The aim is to find the biaxial strain in the (110) plane at which the minimum direct gap of HfPtSi (half-Heusler) reaches 2.03 eV, within 0.02 eV. This is determined by a series of G0W0@PBE calculations in VASP. All structures were first relaxed using PBE, and the present calculations were performed on these relaxed structures. Calculations are available only at the following settings: -1, 0, +1 and +2 %.

The search begins at 0 %, where the result is 2.49 eV. The result lies above the target. To establish which way to proceed, the calculation is repeated at +2 %, with the result 2.02 eV. The target of 2.03 eV is thereby met within the tolerance, and the search stops here. Interpolating between the calculated points, the setting for exactly 2.03 eV is estimated at about +1.96 %.